A target ionisation energy among films that contain antimony

Target: an ionisation energy of 5.115 eV, within 0.080 eV, among 12 films that contain antimony. Each candidate is calculated in turn using PBEsol in GPAW. The crystal structures had been relaxed beforehand with r2SCAN. For each candidate, the band gap from earlier calculations is as follows.

| candidate | crystal structure | film | band gap (eV) |
|---|---|---|---|
| Ga4Sb3As(010) | Cm | 4.3 Å | 1.1 |
| AlSb(11-20) | wurtzite | 4.4 Å | 1.5 |
| PtSbAs(001) | P2_13 | 6.2 Å | 0.3 |
| AlIn2Sb2As(010) | Imm2 | 19.8 Å | 0.3 |
| Al2GaSb3(010) | Imm2 | 13.1 Å | 0.6 |
| Na3Sb(0001) | P6_3/mmc | 4.8 Å | 0.6 |
| Al2SbP(11-20) | R3m | 12.4 Å | 0.6 |
| In2SbAs(11-20) | R3m | 8.9 Å | 0.8 |
| Ga3InSb2As2(11-20) | P3m1 | 4.3 Å | 1.5 |
| GaInSbP(11-20) | P3m1 | 4.2 Å | 1.4 |
| KCdSb(100) | P4/nmm | 14.4 Å | 0.3 |
| Al2GaSb2As(010) | Imm2 | 12.7 Å | 0.5 |

Earlier results for films that contain antimony show that those with a larger band gap mostly have a higher ionisation energy, which guides the choice. Starting with Na3Sb(0001), the calculated ionisation energy is 2.793 eV. Too low, so the search moves to a larger band gap and takes AlSb(11-20), with 1.5 eV. The result is 5.371 eV. The straight line through the two latest results meets the target at a band gap near 1.4 eV. The next candidate, GaInSbP(11-20) (1.4 eV), returns 5.129 eV. The search ends with this crystal, which meets the target after three runs.